CuSbS2 (R3m): pressure required for a given lattice parameter c

The aim was to find the pressure at which the lattice parameter c of CuSbS2 (R3m) reached 21.422 Å, within 0.030 Å. This was determined by calculations with SevenNet-0 in SevenNet 0.13.0. Only the settings 0, 2, 4 and 8 GPa were open to calculation.

A first calculation at 0 GPa yielded 21.269 Å. The first run, at an extreme setting, had fallen short of the target. With only one direction open, 4 GPa came next. Its result was 21.577 Å. From the last two runs, a linear estimate placed the target at roughly 2.0 GPa. The nearest setting available was 2 GPa, which gave 21.421 Å. The target of 21.422 Å was thereby met within the tolerance, and the search ended after three runs.

Each of the runs described above appears in the table below, in the order in which it was made.

| pressure (GPa) | c (Å) |
|---|---|
| 0 | 21.269 |
| 4 | 21.577 |
| 2 | 21.421 |